Which of the crystals of space group P-43m has the Young's modulus we need

Goal: find, among 10 crystals of space group P-43m, a crystal whose Young's modulus is 104.43 GPa give or take 3.00 GPa. Method: r2SCAN, code: GPAW, one crystal per run.

The table below lists the volume per atom of each candidate, taken from earlier calculations.

```
candidate  volume per atom (Å³)
ZnCd3Se4                   27.1
Al4As3P                    22.3
Al4SbAs3                   24.5
Li3SbTe4                   39.4
Hg4SeS3                    27.1
Hg4TeSe3                   31.2
Si3Bi4                     31.3
Ga3InAs4                   24.2
ZnCd3Te4                   33.2
Si3Ge5                     21.8
```

Earlier results tell us that for crystals of space group P-43m, the Young's modulus is mostly lower when the volume per atom is larger. That guides the choice here.

The first candidate is Al4As3P. Its Young's modulus comes out as 116.66 GPa. To bring the value down we choose a larger volume per atom: Ga3InAs4 has 24.2 Å³ and gives 103.44 GPa. That meets the target of 104.43 GPa within the tolerance, and the search stops here.